The aim is a density of 3.53 g/cm³ for GeO2 (C222_1), within 0.01 g/cm³, and the biaxial strain in the (001) plane needed for it is determined by calculation (PET-MAD-S 1.6, UPET 0.3.1). Runs are possible at -2, -1, 0, +1 and +2 % and at no other settings.

A first run was made at 0 %, giving 3.59 g/cm³.

With the value so far being too high, the search is moved towards +1 %, because stretching a crystal usually lowers its density. This run gives 3.53 g/cm³. The value is accepted, since it falls within the tolerance of the target. The search ends after two runs.